Here I determine the biaxial strain in the (0001) plane at which NbMoS4 (P-6m2) reaches a mean nearest-neighbour distance of 2.4171 Å, within 0.0010 Å, by calculation with LDA in GPAW 26.7.0. For the calculations, I am limited to 0, +1, +2 and +3 %.

Starting at 0 %, I get 2.4100 Å. +2 % is the next setting I try, because the value is too low and stretching a crystal usually moves its atoms apart. It yields 2.4243 Å. A straight line through the last two runs reaches the target at about +1.0 %. The nearest available setting is +1 %, which gives 2.4170 Å. This is within the tolerance, so the search ends here after three runs.